This part asks at which pressure the lattice parameter c of AlCuPt (I4mm) comes to 8.488 Å, with a tolerance of 0.004 Å. To answer this, calculations were run with PET-OMat-S in UPET. Calculations can only be carried out at the following settings: 0, 3, 6 and 9 GPa.

At 9 GPa, the first calculation gives 8.467 Å. At this stage the value is too low. Since pressure usually shortens the lattice parameters, the search moved to 3 GPa, and the calculation there gave 8.514 Å. Following a straight line through the last two points, the target should be reached at about 6.3 GPa. At 6 GPa, the closest setting available, the result is 8.490 Å. This meets the target of 8.488 Å within the tolerance, and the search ends.